The task: find the thickness of a film with (100) faces that gives Hf3Si2 (P4/mbm) a density of states near the Fermi level of 1.01 states/eV per atom, within 0.02 states/eV per atom. We use r2SCAN in VASP. Only the settings 3.5, 7, 10.5 and 14 Å are available for a run, and the search stays within them.

At 3.5 Å, the first calculation yields 1.08 states/eV per atom. The search starts at the end of the available range, but the value there is too high. As a result, every remaining candidate lies on one side, and 10.5 Å comes next. It yields 0.75 states/eV per atom. With the target between the results at 3.5 Å and 10.5 Å, the next setting is 7 Å. It returns 1.01 states/eV per atom. With this value inside the tolerance, no further run is needed.